Search over the pressure for a target density of MgPbSeS (R3m)

Using PET-MAD-S 1.6 in UPET, we searched for the pressure at which the density of MgPbSeS (R3m) came to 5.773 g/cm³, within 0.030 g/cm³. Because runs were possible at 0, 2, 4 and 6 GPa only, the search was restricted to this set of settings.

A first run was made at 4 GPa. It gave 5.581 g/cm³. At this point the value was too low. From physics, pressure raises the density. Following this, 6 GPa was run next and gave 5.771 g/cm³. This was within the tolerance of the target, so the search ended.